### Which share of In replaced by Ga yields the wanted volume per atom for ScInN2 (P3m1)

The volume per atom of ScInN2 (P3m1) should come to 14.0 Å³, within 0.1 Å³. The share of In replaced by Ga that achieves this is sought with r2SCAN+D3(BJ) in the unnamed plane-wave code. The available settings are 0, 33.3, 66.7 and 100 %, and nothing in between can be run.

A first calculation at 0 % returns 14.8 Å³. Already at an end of the range, the first run gave a value that is too high. That leaves settings on one side only. Next is 33.3 %, which gives 14.0 Å³. That is within the tolerance of the target, so the search ends.